Which of 12 crystals of the Cu3Au type has a maximum instantaneous d-shell moment within 0.1 μB of 1.0 μB? Candidates are calculated one by one with PBEsol+DMFT in w2dynamics. The calculations use geometries relaxed earlier with r2SCAN. The calculations assume a paramagnet at 600 K.

Earlier calculations give the maximum lasting d-shell moment for every candidate, as shown in the following table.

```
candidate	max. lasting moment of a d shell (μB)
TiCo3	0.37
GaNi3	0.17
Pt3Ru	0.40
Fe3As	1.91
Ni3Sn	0.09
VCo3	0.21
TaRu3	0.14
Pd3Sn	0.02
TaCo3	0.22
PtRu3	0.14
MnAg3	3.89
GaFe3	1.77
```

In earlier results for crystals of the Cu3Au type, the maximum lasting d-shell moment and the maximum instantaneous d-shell moment mostly rise together: a larger maximum lasting d-shell moment comes with a larger maximum instantaneous d-shell moment. This is used to select candidates.

1. The search starts with TiCo3, which gives 1.6 μB.
2. The value exceeds the target, so the search moves to a smaller maximum lasting d-shell moment. Pd3Sn, at 0.02 μB, gives 0.7 μB.
3. Since the value is below the target, a crystal with a larger maximum lasting d-shell moment is chosen next. This is TaCo3 (0.22 μB), which gives 1.4 μB.
4. The result is too high, so the next candidate has a smaller maximum lasting d-shell moment: Ni3Sn, at 0.09 μB. It gives 1.0 μB.

After four runs, Ni3Sn gives 1.0 μB and meets the target.